## Finding the pressure that gives PdPb2 (I4/mcm) the wanted density

So here's the problem: for PdPb2 (I4/mcm), what pressure gives a density of 12.22 g/cm³, to within 0.02 g/cm³? We'll work it out with MACE-MPA-0 calculations in MACE. The set of possible runs is limited to 0, 0.5, 1 and 2 GPa.

The first run, at 0 GPa, gives 11.86 g/cm³. The value so far is too low. We know that pressure raises the density, so the next setting should lie on the side that corrects this. That points to 1 GPa, which gives 12.05 g/cm³. If we draw a straight line through the last two runs, it reaches the target at about 1.89 GPa. The nearest setting we can use is 2 GPa, and that gives 12.23 g/cm³. Since this is within the tolerance of the target value, there is no need for another run.